The mean nearest-neighbour distance of In4SiO8 (C2/m) is to be brought to 1.9746 Å, within 0.0008 Å, by choice of the pressure. Runs at several settings are calculated with MACE-MPA-0 in MACE 0.3.16. Only the settings 0, 1.5, 3 and 4.5 GPa can be used for the runs.

At 1.5 GPa, a value of 1.9803 Å is found in the first run. Because pressure usually brings the atoms closer together, a value that is too high indicates on which side the next setting should lie. The setting 4.5 GPa was taken and yielded 1.9693 Å. From a straight line through the last two results, the target is expected near 3.1 GPa. The run is made at 3 GPa and gives 1.9743 Å. With this, the target of 1.9746 Å is met within the tolerance, and the search is ended.